Screening crystals that contain arsenic for a target band gap

The study searches 14 crystals that contain arsenic for one with a band gap of 0.44 eV, within 0.09 eV. We compute the band gap for one candidate after another, using LDA in GPAW. We take the crystal structures as relaxed with PBEsol and do not relax them again. The table lists the mean atomic mass of each candidate, which is already known.

| candidate | structure | mean atomic mass (u) |
|---|---|---|
| MgAs2O6 | C2/m | 30 |
| Ga3AsP2 | Cm | 58 |
| RuAs2 | Pnnm | 84 |
| Al2InAsP2 | P3m1 | 51 |
| Al2SbAs | Pmm2 | 63 |
| AgPbAs | P4_2/mmc | 130 |
| AlGa2BAs4 | Pm | 60 |
| CsCdAs3O6 | R3 | 51 |
| In2AsP | F-43m | 84 |
| Al2GaSbAs2N2 | P3m1 | 53 |
| Na3AsSe3 | P2_13 | 54 |
| GaB2As3 | Imm2 | 53 |
| GaIn3Bi3As | Pmm2 | 140 |
| Ca3Ag3AsP2 | P-62m | 65 |

The choice follows a trend in earlier results for crystals that contain arsenic: a higher mean atomic mass usually comes with a smaller band gap. For CsCdAs3O6, the first candidate, we obtain a band gap of 2.42 eV. Since the value lies above the target, we choose a higher mean atomic mass and calculate AgPbAs (130 u), which gives 0.00 eV. Too low. The next candidate, RuAs2, has a lower mean atomic mass (84 u) and yields 0.43 eV. This crystal meets 0.44 eV, and the search concludes.